**A target minimum direct gap among crystals that contain tellurium**

The goal is a minimum direct gap of 4.70 eV, with a tolerance of 0.10 eV, among 11 crystals that contain tellurium. We work through them one by one with G0W0@PBE calculations in ABINIT 10.8.3. We took the structures as relaxed with PBEsol and then ran the calculations on them.

What we already know for every candidate is the mean atomic mass, listed here.

| candidate | structure | mean atomic mass (u) |
|---|---|---|
| Zn2TeSe | P3m1 | 84.3 |
| ZnTe | zinc blende | 96.5 |
| HgTe | P3_121 | 164.1 |
| Mg3Te2Se | P3m1 | 67.8 |
| ZnTeO4 | F-43m | 42.8 |
| Ca3Te2Se | P-6m2 | 75.7 |
| MgTe | NiAs type | 76.0 |
| Li2Te | antifluorite | 47.2 |
| Zn2TeSe | P-4m2 | 84.3 |
| CsKTe | half-Heusler | 99.9 |
| Ba3Te2Se | P-6m2 | 124.4 |

So for crystals that contain tellurium, the earlier results suggest a rule: when the mean atomic mass is higher, the minimum direct gap is mostly smaller. We use that to pick candidates.

The first candidate is CsKTe, which gives 3.71 eV.

Since that's too low, we look for a lower mean atomic mass. For Ca3Te2Se the mean atomic mass is 75.7 u, and the result is 3.82 eV.

We're under the target, so the next candidate should have a lower mean atomic mass. Li2Te has 47.2 u, and it comes out at 4.70 eV.

That is within the tolerance, so this crystal is the one we were looking for, found after three runs.